Calculations with GFN1-xTB in tblite were used to find the biaxial strain in the (001) plane giving Si2GeSn (Pmm2) a mean nearest-neighbour distance of 2.4812 Å, within 0.0009 Å. No runs were possible between or beyond the listed settings, which were 0, +0.75, +1.5 and +2.25 %.

The first run, at 0 %, gave 2.4639 Å. The value so far was too low. Since stretching a crystal usually moves its atoms apart, the next run used +0.75 %, which gave 2.4696 Å. The last two runs, joined by a straight line, met the target near +2.28 %. The next run used +2.25 %, as near as was available, and gave 2.4810 Å. The result fell within the tolerance, and no further runs were needed.